The question taken up next concerns AlInAs2 (R3m): which strain along [0001] under uniaxial stress gives it a minimum direct gap of 0.63 eV, to within 0.01 eV? It is settled by calculations with PBEsol in VASP 6.6.1. Calculations are available at -3.6, -2.4, -1.2 and 0 % and at no other settings.

At 0 %, the starting point, the result is 0.42 eV. Too low a value from the first run, made at the end of the available range, leaves only one direction open. The next run therefore uses -2.4 % and gives 0.57 eV. The linear estimate from the last two runs is about -3.4 %, and the nearest available setting, -3.6 %, yields 0.63 eV. Since this falls within the tolerance, the search is complete.

All runs described above are collected in the following table, in the order in which they were carried out.

\begin{tabular}{lr}
\hline
strain (\%) & minimum direct gap (eV) \\
\hline
0 & 0.42 \\
-2.4 & 0.57 \\
-3.6 & 0.63 \\
\hline
\end{tabular}